### Finding the thickness of a film with (11-20) faces at which Cs2O (R-3m) reaches a chosen band gap

Calculations with PBE in GPAW are used to find out which thickness of a film with (11-20) faces brings the band gap of Cs2O (R-3m) to 0.556 eV, to within 0.010 eV. It should be kept in mind that runs are possible only at 4.3, 6.4, 8.5 and 10.7 Å.

The value at 8.5 Å, the first setting tried, is 0.621 eV. So far the value is too high, and one run cannot tell which way to go. The second run, at 4.3 Å, gives 0.754 eV. The change went the wrong way. A run at 10.7 Å, on the other side, gives 0.557 eV. This is within the tolerance of the target, so the search ends here.